Strain along [0001] under uniaxial stress as a control on the volume per atom of BaTiO3 (R3m)

The task was to find the strain along [0001] under uniaxial stress that brought the volume per atom of BaTiO3 (R3m) to 12.752 Å³, within 0.020 Å³. Calculations were done with PBEsol in GPAW. Only the settings -1.6, -0.8, 0, +0.8 and +1.6 % were accessible to the calculations.

The first run, at 0 %, gave 12.793 Å³. The value was too high. Since stretching a crystal usually gives it more volume, the next run used −1.6 %, which gave 12.643 Å³. A straight line through the last two runs reached the target at about −0.44 %. The nearest available setting was −0.8 %, which gave 12.716 Å³. The search ended without a match. −0.8 % and 0 % were adjacent settings whose results bracketed 12.752 Å³, yet both fell outside the tolerance. −0.8 % came closest with 12.716 Å³. Linear interpolation put the target at roughly −0.43 %.